Using PET-OMat-S in UPET, we calculate the volume per atom of 10 crystals that contain arsenic in sequence until one reaches 22.6 Å³ within 0.5 Å³. Each candidate's mean atomic mass, known in advance, is given in the table.

```
candidate,mean atomic mass (u)
TaMn6Al3As3 (P-6m2),62.79
Ga5As3P2 (Imm2),63.53
AlGa2SbAs2 (I-4m2),73.01
Ga2BAsP2 (I-4m2),47.85
Ga4As2PN (Amm2),59.21
GaIn5As5N (Cm),86.04
Ni2AsI (P-6m2),79.80
MnFeAs (P-62m),61.90
Al2In5As3P4 (R3m),69.77
Ga3AsN2 (Cmc2_1),52.02
```

Guided by earlier results for crystals that contain arsenic, in which the volume per atom is mostly larger where the mean atomic mass is higher, the search proceeds accordingly.

First, Ga3AsN2 is calculated, yielding 14.9 Å³. This is too low, so a crystal with a higher mean atomic mass follows: Al2In5As3P4, with 69.77 u. It gives 26.0 Å³. A linear estimate from the last two results places the target near a mean atomic mass of 64.33 u. The closest remaining candidate, Ga5As3P2 at 63.53 u, yields 22.6 Å³. This crystal meets the target of 22.6 Å³ within the tolerance, so the search stops here.